Which of 10 elemental crystals has a maximum zone-centre phonon frequency without LO shift of 190.0 cm⁻¹, within 10.0 cm⁻¹? I calculated the maximum zone-centre phonon frequency without LO shift for one candidate at a time, using optB88-vdW in VASP 6.6.1.

For each candidate, the mean nearest-neighbour distance is known from previous calculations:

| candidate | structure | mean nearest-neighbour distance (Å) |
|---|---|---|
| Si | diamond | 2.368 |
| Al | hcp | 2.828 |
| Ga | Cmce | 2.529 |
| Ti | hcp | 2.857 |
| Ag | hcp | 2.902 |
| Ru | hcp | 2.663 |
| Ir | hcp | 2.743 |
| Sc | hcp | 3.177 |
| C | diamond | 1.549 |
| Co | hcp | 2.464 |

The choice of candidates rests on earlier results for elemental crystals: those with a larger mean nearest-neighbour distance mostly have a lower maximum zone-centre phonon frequency without LO shift. The search begins with Al, whose maximum zone-centre phonon frequency without LO shift is 265.6 cm⁻¹. That is too high, so the next candidate has a larger mean nearest-neighbour distance: Ag, at 2.902 Å. It gives 158.3 cm⁻¹. Since the value is too low, the next choice is Ti, whose mean nearest-neighbour distance is smaller at 2.857 Å. The result is 188.5 cm⁻¹. Ti meets the target with 188.5 cm⁻¹, after three runs.